## Candidates with a given formation energy from crystals that contain phosphorus

The target is a formation energy of −0.576 eV/atom, with a tolerance of 0.010 eV/atom, among 10 crystals that contain phosphorus. Each candidate is calculated in turn with PBE in VASP 6.6.1.

Each candidate's volume per atom comes from earlier calculations and is shown in the following table.

| candidate | structure | volume per atom (Å³) |
|---|---|---|
| YAlP2 | P3m1 | 25.9 |
| LaMn4P4 | I4/m | 14.2 |
| Er2Mn6P3 | I4_1/amd | 14.4 |
| Ge3Sn3P6N2 | P-6 | 23.4 |
| Al12Sb2As9P | Pm | 24.3 |
| TaNiP | Pnma | 13.0 |
| Ti2InNi2P | R3m | 15.7 |
| Er2Co12P7 | P-6 | 11.9 |
| Al4Ga3As3P4 | R3m | 22.0 |
| AlGa2P3 | Imm2 | 20.9 |

For crystals that contain phosphorus, earlier results suggest that the formation energy is mostly higher where the volume per atom is larger. Candidates are chosen with this in mind. For TaNiP, the first candidate, the result is −0.762 eV/atom. That is too low, so a crystal with a larger volume per atom comes next: Ti2InNi2P, with 15.7 Å³. It gives −0.532 eV/atom. A straight line through the last two results puts the target at a volume per atom of about 15.2 Å³. Of the remaining candidates, Er2Mn6P3 comes nearest (14.4 Å³), and it gives −0.572 eV/atom. Here the search is complete. This is the crystal that matches −0.576 eV/atom.